# Finding the pressure that gives HfSn3O8 (Pmmm) a chosen lattice parameter a

For HfSn3O8 (Pmmm), we look for the pressure that gives a lattice parameter a of 3.532 Å within 0.001 Å. The lattice parameter a is calculated with PBEsol, using VASP. The available settings are 0, 1.5, 3, 4.5 and 6 GPa. Values between them cannot be run.

At 0 GPa, the first run gives 3.545 Å. At this point the result is too high. It is known that pressure usually shortens the lattice parameters. Applying this, the next setting is 1.5 GPa, and the run gives 3.538 Å. A linear estimate from the last two runs puts the target near 2.8 GPa. We use the closest available setting, 3 GPa. It gives 3.532 Å. This lies within the tolerance around the target, and the search is complete after three runs.

Here are all the runs from the steps above, in the order in which they were made.

```
pressure (GPa)  a (Å)
0               3.545
1.5             3.538
3               3.532
```